From a set of 12 crystals that contain zinc, a crystal with a band gap of 2.05 eV, allowing a deviation of 0.10 eV, is to be found. Each candidate is calculated individually in VASP at the r2SCAN+rVV10 level. The geometries are those obtained from an earlier relaxation with PBE.

Known values of the mean atomic mass for the candidates are collected in the table below.

```
candidate,mean atomic mass (u)
Zn5CdO6 (P3m1),45
Mg3ZnO4 (Pmmm),25
ZnNi2O4 (spinel),35
Zn3AlPt3Sn (Amm2),116
Mn2ZnNi (P4/mmm),58
Mg3ZnO4 (C2/m),25
Zn3TlPt3Sn (Amm2),138
ZnSnO3 (C2/m),46
ZnIn4CdO8 (F-43m),55
Zn4CdSe5 (I-4m2),77
MgZnHg2O4 (Pmmm),69
MgZnO2 (R3m),30
```

In earlier results for crystals that contain zinc, the band gap is mostly smaller when the mean atomic mass is higher. The selection of candidates is based on this.

1. A first calculation is made for Zn3AlPt3Sn, yielding 0.00 eV.
2. A lower mean atomic mass is sought in the next candidate because the last result lies below the target. This leads to Mn2ZnNi, with 58 u, which gives 0.00 eV.
3. This result is below the target, so a crystal with a lower mean atomic mass is taken next: Mg3ZnO4 (Pmmm), whose mean atomic mass is 25 u. It gives 3.47 eV.
4. Drawing a straight line through the last two points, the target should sit near a mean atomic mass of 39 u. ZnNi2O4 is nearest among those left, with 35 u, and comes out at 0.00 eV.
5. A linear estimate from the last two results places the target near a mean atomic mass of 29 u. The closest remaining candidate is MgZnO2, at 30 u, which yields 2.06 eV.

This crystal is therefore accepted as the one looked for, and the search is concluded.